For MgTiO3 (C2/m), the biaxial strain in the (001) plane giving a mean nearest-neighbour distance of 1.904 Å, to within 0.001 Å, was sought through a series of calculations with PBE in VASP 6.6.1. Only the settings 0, +1, +2 and +3 % were open to calculation.

At +2 %, the starting point, the result was 1.912 Å.

+1 % was tried next and gave 1.907 Å. It had been chosen because the value was too high and because stretching a crystal usually moves its atoms apart.

A straight line through the last two runs reached the target at about +0.4 %. The nearest available setting, 0 %, gave 1.904 Å.

This lay within the tolerance, and no further settings were tried.